## Picking a crystal by minimum direct gap among crystals that contain zirconium

Which of 9 crystals that contain zirconium has a minimum direct gap of 0.72 eV, within 0.10 eV? The minimum direct gap is calculated with rev-vdW-DF2 in CP2K, one candidate at a time. The crystal structures were relaxed beforehand with PBE, a different method from the one used for these values.

Below, the known mean atomic mass of each candidate is listed:

| candidate | mean atomic mass (u) |
|---|---|
| ZrAg2WS6 (R3) | 68.32 |
| Zr3GeO8 (I-42m) | 39.52 |
| Sr2ZrSnO6 (P4/mbm) | 48.12 |
| Zr3Ge3N8 (R3) | 43.12 |
| Zr2Fe2AsI (R3m) | 82.66 |
| Zr2Rh2BiSb (R3m) | 119.83 |
| ZrHfO4 (Pc) | 55.62 |
| Zr3PtS8 (R-3m) | 60.44 |
| ZrSi5N8 (Pm) | 24.55 |

In earlier results for crystals that contain zirconium, crystals with a higher mean atomic mass mostly show a smaller minimum direct gap. That is the rule used here to select candidates. The search begins with Sr2ZrSnO6, whose minimum direct gap is 2.66 eV. The result is too high, so the search moves to a higher mean atomic mass. For Zr2Fe2AsI, with 82.66 u, the value is 0.53 eV. A straight line through the last two results puts the target at a mean atomic mass of about 79.58 u. Among the candidates left, ZrAg2WS6 comes nearest (68.32 u), and it gives 0.63 eV. That is within the tolerance, so this crystal is the answer, found after three runs.